Target: an ionisation energy of 4.179 eV, within 0.100 eV. Candidates: 10 films that contain carbon. Method: PBEsol in the unnamed code, one calculation at a time.

We start from known values. Earlier calculations give the following band gap for the candidates:

```
candidate       crystal structure              film  band gap (eV)
HC2N3(110)                 Cmc2_1            11.6 Å          3.002
CdCN2(11-20)                 R-3m            15.9 Å          2.179
CsCN(010)                    Amm2            11.5 Å          4.254
Na5LiC6(010)                 Imm2            18.2 Å          3.192
TaSi3C4(11-20)               P3m1             6.3 Å          0.485
K2PtC2(11-20)               P-3m1             5.1 Å          0.797
SnC(11-20)               wurtzite   5.3 Å, H-capped          2.921
Ge2SnC3(010)                 Imm2  20.0 Å, H-capped          1.449
SiC(100)                     C2/m            19.9 Å          0.268
ZrSiC2(10-10)              P6_3mc             8.6 Å          0.227
```

In films that contain carbon, the ionisation energy is mostly higher where the band gap is larger. Earlier results show this, and we use it to choose.

1. The first candidate is ZrSiC2(10-10). Its ionisation energy comes out at 3.172 eV.
2. The result is below the target. So the next pick is Ge2SnC3(010), with a larger band gap of 1.449 eV. It gives 4.218 eV.

This crystal matches the target 4.179 eV. The search stops after two runs.